We want the share of Si replaced by Ge at which the Young's modulus of Si5SnN8 (Pm) comes to 176.2 GPa, give or take 1.0 GPa. Calculations with PBEsol in the unnamed code should tell us. We can run the calculations at 40, 60, 80 and 100 % and at no other settings.

We start at 40 % and get 197.8 GPa.

Too high at the very first setting, which was already at the edge of the range. So the search can only continue on one side, and 60 % is the next stop. It returns 187.0 GPa.

From the last two runs, a linear estimate lands at about 80 %. The closest setting we can use is 80 %. Result: 176.9 GPa.

That result is within the tolerance, which wraps up the search after three runs.